The question here is at which biaxial strain in its plane the band gap of WPCl (single layer) reaches 0.65 eV, within 0.01 eV. We answer it with PBEsol calculations in GPAW. Only a fixed set of settings is available for runs, namely 0, +1, +2 and +4 %.

The first run, at 0 %, gives 0.85 eV.

The first run already used the setting at one end of the range, and the result came out too high. That leaves only the settings on one side, so the next run uses +1 %, which gives 0.82 eV.

We are closer but not yet there, so the next run goes further, to +2 %. It gives 0.77 eV.

Drawing a straight line through the last two results puts the target near +4.4 %. We run the closest setting, +4 %, and get 0.65 eV.

This is close enough to the target of 0.65 eV, which ends the search after four runs.